Sought: the strain along [001] under uniaxial stress that brings the volume per atom of LaAl4Co (Pmma) to 18.22 Å³, within 0.01 Å³. Each run uses CHGNet 0.3.0 in the chgnet package. The choice is limited to -2.4, -1.6, -0.8 and 0 %, since calculations are possible at these settings and at no others.

A first run at 0 % yields 18.37 Å³. It is known that stretching a crystal usually gives it more volume. Because the current value is too high, the next run used -1.6 % and obtained 18.26 Å³.

A straight line through the last two runs reaches the target at about -2.18 %. The nearest available setting, -2.4 %, gives 18.22 Å³. This meets the target. The answer is -2.4 %, with 18.22 Å³, found in three runs.